### Strain along [001] under uniaxial stress and the density of TaWSe4 (C2/m)

Calculations with PBE+D3(BJ) in GPAW 26.7.0 are used to locate the strain along [001] under uniaxial stress at which the density of TaWSe4 (C2/m) equals 9.134 g/cm³ to within 0.009 g/cm³. Runs are available only at 0, +1, +2 and +3 %.

The first run, at 0 %, gives 9.194 g/cm³. The last result is too high. Given that stretching a crystal usually lowers its density, the search continues with +1 %. The result there is 9.134 g/cm³. This meets the target of 9.134 g/cm³ within the allowed deviation. No further runs are needed.